The aim is to identify, among 10 crystals of space group P-4m2, a crystal with an isotopically pure lattice thermal conductivity at 300 K of 89 W/(m K) within 2 W/(m K), calculating the isotopically pure lattice thermal conductivity at 300 K of one candidate after another with PET-OMat-S in UPET 0.3.1. The following table lists the candidates with the mean atomic mass of each, taken as known.

| candidate | mean atomic mass (u) |
|---|---|
| ScGa5N6 | 39.80 |
| ScGaN2 | 35.67 |
| Ga3AsP2 | 57.67 |
| Si7Sn | 39.41 |
| Ga3InP4 | 55.99 |
| AlBN2 | 16.45 |
| ScInN2 | 46.95 |
| ScAlN2 | 24.99 |
| Al3GaAs2N2 | 41.07 |
| AlBP2 | 24.93 |

Earlier results for crystals of space group P-4m2 show that those with a higher mean atomic mass mostly have a lower isotopically pure lattice thermal conductivity at 300 K, and this guides the choice of candidates.

Starting with ScGa5N6, the calculation gives 80 W/(m K). Since the result lies below the target, the next candidate should have a lower mean atomic mass. The crystal ScGaN2, with 35.67 u, gives 50 W/(m K). The rule of thumb fails for ScGaN2, whose result lies further from the target than before. Evidently the mean atomic mass is not the only factor, and the search proceeds. To bring the result up, a crystal with a lower mean atomic mass is needed, and AlBP2, with a mean atomic mass of 24.93 u, gives 90 W/(m K). The value is close enough to the target of 89 W/(m K), so the search ends with this crystal.